**Locating the biaxial strain in the (001) plane that yields a desired strain normal to the plane for Sc2AsPO8 (I-4m2)**

This section locates the biaxial strain in the (001) plane at which the calculated strain normal to the plane of Sc2AsPO8 (I-4m2) equals 0.69 %, within 0.10 %. All runs use r2SCAN in VASP 6.6.1. Only the settings -1.5, -0.75, +0.75 and +1.5 % are admissible for the calculations.

We start at +1.5 % and obtain -0.85 %. The value obtained so far is too low. It is known that a crystal that is stretched in a plane usually gets thinner across it, so the search moves to +0.75 % and obtains -0.44 %. A straight line through the last two runs reaches the target at about -1.32 %. The nearest available setting, -1.5 %, gives 0.97 %. The last two results, joined by a straight line, meet the target at roughly -1.05 %. At -0.75 %, the nearest setting, the calculation yields 0.47 %. No available setting meets the tolerance. The target 0.69 % falls between the results for -1.5 % and -0.75 %, of which -0.75 % comes closest at 0.47 %, and a straight line between them reaches the target near -1.08 %.